The target is a minimum direct gap of 2.72 eV, within 0.20 eV, among 16 films that contain boron. Each candidate's minimum direct gap is calculated in turn with PBEsol in VASP. Below is the mean nearest-neighbour distance of each candidate, taken from earlier calculations.

\begin{tabular}{lrrr}
\hline
candidate & crystal structure & film & mean nearest-neighbour distance (Å) \\
\hline
Al2BAsP2(100) & Imm2 & 5.5 Å & 2.111 \\
GaBSbN(11-20) & P3m1 & 3.4 Å & 1.728 \\
BP(10-10) & – & 8 Å, B at the surface & 1.899 \\
Al2InBP4(11-20) & P3m1 & 9.4 Å & 2.214 \\
BN(10-10) & wurtzite & 11.0 Å & 1.510 \\
BAs(110) & zinc blende & 6.8 Å & 2.023 \\
BPC2(110) & – & 11 Å, B at the surface & 1.646 \\
Zn2AgBO4(100) & I-42m & 4.7 Å & 1.702 \\
NbBO4(110) & I4\_1/amd & 6.6 Å & 1.573 \\
Mg3BN3(110) & P4/mmm & 10.9 Å & 1.750 \\
In2BAs3(11-20) & P3m1 & 6.0 Å & 2.304 \\
AlB3PN3(010) & Cm & 7.0 Å & 1.554 \\
NaBF4(100) & Cmcm & 6.8 Å & 1.557 \\
Al2B2SbAs3(010) & Cm & 7.4 Å & 2.188 \\
InBSbN(11-20) & P3m1 & 3.6 Å & 1.776 \\
GaB2N3(100) & Imm2 & 6.8 Å & 1.581 \\
\hline
\end{tabular}

Earlier results for films that contain boron show that those with a larger mean nearest-neighbour distance mostly have a smaller minimum direct gap. I used this to choose the candidates.

I started with Al2InBP4(11-20). Its minimum direct gap comes out as 0.89 eV. Below the target. BAs(110) has a smaller mean nearest-neighbour distance, 2.023 Å, and gives 1.55 eV. The last two results give a linear estimate of about 1.684 Å for the mean nearest-neighbour distance. Among the remaining candidates, Zn2AgBO4(100) is nearest at 1.702 Å. It gives 1.12 eV. Against the rule of thumb, Zn2AgBO4(100) moved the value away from the target. The mean nearest-neighbour distance evidently does not decide alone. I continued from there. Since the value is too low, the next choice is BN(10-10), whose mean nearest-neighbour distance is smaller at 1.510 Å. The result is 4.59 eV. A linear estimate through the last two results puts the mean nearest-neighbour distance at about 1.613 Å. The nearest remaining crystal, GaB2N3(100) at 1.581 Å, gives 2.24 eV. The linear estimate from the last two results is a mean nearest-neighbour distance of about 1.566 Å. The closest remaining candidate is NbBO4(110), at 1.573 Å, giving 2.85 eV. This crystal is the one being sought, so the search ends after six runs.